Using r2SCAN in VASP, we look for the strain along [001] under uniaxial stress at which the transverse strain of NiWPb2O6 (Fm-3m) comes to −0.3 %, with a tolerance of 0.1 %. The calculations are possible at -2, -1, +1 and +2 % and at no other setting.

We start at −1 % and obtain 0.3 %.

So far the result is too high. We know that a crystal that is stretched in one direction usually shrinks across it. This points to +1 %, which yields −0.3 %.

This meets the target of −0.3 % within the tolerance, and the search finishes after two runs.